The search concerns MgO (rock salt): which pressure gives a minimum direct gap of 5.083 eV, within 0.050 eV? It is carried out with PBEsol in FLEUR. Calculations are possible at 0, 5, 10 and 20 GPa and at no other setting.

The first run is made at 0 GPa. Result: 4.647 eV. The result from the first run, made at one end of the settings, is too low. The search is thus confined to one side, and 10 GPa follows. The value obtained is 5.199 eV. The target lies between the results at 0 GPa and 10 GPa. Next, 5 GPa is run, between the two, giving 4.932 eV. A target of 5.083 eV falls between the results of the adjacent settings 5 GPa and 10 GPa. Both miss the tolerance. The best available is 10 GPa, at 5.199 eV. The target is reached at about 7.8 GPa on a straight line between the two results.